**Finding the thickness of a film with (110) faces at which GaAs (zinc blende) reaches the wanted mean nearest-neighbour distance**

At which thickness of a film with (110) faces does the mean nearest-neighbour distance of GaAs (zinc blende) come to 2.4464 Å, within 0.0010 Å? We answer this with PET-MAD-S 1.6 calculations in UPET. The available settings are limited to 4.1, 10.2, 16.3 and 22.4 Å.

Run 1 at 10.2 Å gives 2.4398 Å. The value is too low. With one run the direction is unknown, so we try 4.1 Å, which gives 2.4044 Å.

The last step moved away from the target. At 22.4 Å, on the other side, the result is 2.4463 Å. This is close enough to the target, and the search ends after three runs.